The goal is a crystal with a degree of spin polarisation near the Fermi level of 22.46 %, within 2.00 %, from a pool of 8 crystals of the Cu3Au type. Calculations with r2SCAN, run in GPAW, check the candidates one by one. All geometries had first been relaxed with PBE, a different method from the one used here.

For each candidate, the table below gives its mean atomic mass, which is known beforehand.

| candidate | mean atomic mass (u) |
|---|---|
| Ni3Pt | 92.79 |
| Fe3Ni | 56.56 |
| AlNi3 | 50.77 |
| FePt3 | 160.27 |
| VAg3 | 93.64 |
| Fe3Pd | 68.49 |
| NiPt3 | 160.98 |
| TiAg3 | 92.87 |

A pattern from earlier results for crystals of the Cu3Au type helps here: those whose mean atomic mass is higher mostly have a degree of spin polarisation near the Fermi level that is lower.

The search starts with Fe3Ni, whose degree of spin polarisation near the Fermi level turns out to be 74.12 %.

That is too high, so the next candidate should have a higher mean atomic mass: FePt3, at 160.27 u. It gives 21.52 %.

This crystal meets the target, and the search stops here.